We want the biaxial strain in the (0001) plane at which WMoS4 (P-6m2) has a minimum direct gap of 1.584 eV, to within 0.020 eV. The runs below use TPSS in Quantum ESPRESSO. The structures used here were first relaxed with PBE+D3(BJ). The tabulated values were then calculated on those fixed structures. Keep in mind that the calculations are available at -2, -1, 0, +1 and +2 % and at no other settings.

Run 1 is at 0 % and yields 1.538 eV.
Too low. One run is not enough to know which way to go, so the next run is at +1 %. It gives 1.425 eV.
The last change took us further from the target. Running instead at -1 %, on the opposite side, gives 1.662 eV.
Between the neighbouring settings -1 % and 0 % the result passes through the target of 1.584 eV, but neither setting lands inside the tolerance. The best available is 0 %, giving 1.538 eV. A straight-line estimate places the crossing near -0.4 %.